It is to be found which of 16 crystals of space group R3m reaches an elastic constant C12 of 19.57 GPa to within 1.00 GPa. For this, PET-OMat-S+D3(BJ) calculations in UPET 0.3.1 are run on one candidate at a time. For each candidate, the formation energy has been determined in earlier calculations. These values are collected in the table below.

```
candidate,formation energy (eV/atom)
InBiS3,-0.56
LiInTe2,-0.54
Bi2Sb2Se3S3,-0.35
Ga4In3As7,-0.21
K4PbCS,0.01
InBAsP,0.14
LiYNCl,-1.79
Mo2TeSeS2,-0.71
MgZn2Cd2Te5,-0.44
BiAsTe2Se,-0.16
MoTeS,-0.60
Ga4In3Sb7,-0.04
Al4GaAs4P,-0.41
Ga2TeS,-0.45
Ga4In3P7,-0.28
Al5BiSb4,0.00
```

Earlier results for crystals of space group R3m show that those with a higher formation energy mostly have a lower elastic constant C12. This trend is used to guide the choice of candidates. A first calculation was made for Bi2Sb2Se3S3, giving 25.87 GPa. Since the result was too high, BiAsTe2Se was chosen next for its higher formation energy of -0.16 eV/atom. A value of 19.41 GPa was obtained. Since this crystal meets the target, it is taken as the result of the search, which required two runs.